Calculations with Stillinger-Weber in LAMMPS 22 Jul 2025 are used to find the pressure that brings the mean nearest-neighbour distance of Zn2CdHgS4 (P3m1) to 2.341 Å, within 0.003 Å. Calculations can be done at 0, 2, 4, 6 and 8 GPa and at no other setting.

Starting at 0 GPa, the result is 2.400 Å. It is known that pressure usually brings the atoms closer together. With the current value too high, the search continues at 4 GPa, which yields 2.369 Å. The last two runs, joined by a straight line, point to about 7.6 GPa. At 8 GPa, the nearest setting available, the result is 2.342 Å. This is within the tolerance, and the search ends.

All runs described in this section are collected in the following table in the order they were carried out.

```
pressure (GPa)  mean nearest-neighbour distance (Å)
0                                             2.400
4                                             2.369
8                                             2.342
```